The band gap across crystals of space group P-4m2: finding a match to a target

Which of 15 crystals of space group P-4m2 has a band gap of 1.005 eV, to within 0.070 eV? We calculate the band gap with LDA (VWN) in FLEUR, one candidate at a time. Structural relaxation was carried out earlier with PBEsol and not repeated for these calculations.

As a guide, the following table lists the mean atomic mass of each candidate, which is known beforehand.

| candidate | mean atomic mass (u) |
|---|---|
| Ge2SnPb | 117.79 |
| YNbO4 | 40.97 |
| Zr2SiGeS2 | 57.88 |
| MgCdO2 | 42.18 |
| HgCdTe2 | 142.05 |
| ScNbO4 | 33.64 |
| FeCo2Ni4Pt | 75.45 |
| Al2SbP | 51.67 |
| AlBP2 | 24.93 |
| GaInAs2 | 83.60 |
| Zn2TeSe | 84.33 |
| GaInSb2 | 107.02 |
| LaNbO4 | 49.30 |
| Mn2Au3Rh3 | 126.19 |
| Mg2SeS | 39.91 |

We choose with a rule drawn from earlier results for crystals of space group P-4m2: a higher mean atomic mass mostly means a smaller band gap.

We start with FeCo2Ni4Pt, whose band gap comes out as 0.000 eV. The value is below the target, so we turn to a crystal with a lower mean atomic mass. For ScNbO4, at 33.64 u, the result is 1.821 eV. Fitting a straight line to the last two results gives a mean atomic mass of about 52.38 u for the target. The best match left is Al2SbP, with 51.67 u, and it gives 0.538 eV. From a straight line through the last two results, the target should lie at a mean atomic mass of about 45.11 u. Among the remaining crystals, MgCdO2 is closest with 42.18 u. Its result is 0.982 eV. So this crystal is the answer, matching 1.005 eV closely enough.